**Target minimum direct gap: a search among crystals of space group Pmm2 that contain sulfur**

The question is which of 9 crystals of space group Pmm2 that contain sulfur has a minimum direct gap of 0.4 eV, within 0.1 eV. We calculate the minimum direct gap one candidate at a time with rev-vdW-DF2 in VASP. For each candidate, the volume per atom from earlier calculations is listed below.

```
candidate  volume per atom (Å³)
ZnGeCS                     15.8
Pb4TeSe2S                  30.2
Pb4TeSeS2                  28.9
TaReMo2S8                  17.8
Ge4Se3S                    22.3
WMo3S8                     17.9
CaGeCS                     19.8
W3MoS8                     17.9
NbReW2S8                   18.1
```

Earlier results for crystals of space group Pmm2 that contain sulfur show that a larger volume per atom mostly goes with a smaller minimum direct gap. We use that to guide the choice.

We start with CaGeCS. Its minimum direct gap is 0.7 eV. The result is above target, so a larger volume per atom is called for. Ge4Se3S has 22.3 Å³ and comes out at 0.7 eV. That is too high, so we move to a crystal with a larger volume per atom: Pb4TeSeS2, at 28.9 Å³. It gives 0.4 eV. This crystal fits the requirement, which wraps up the search after three runs.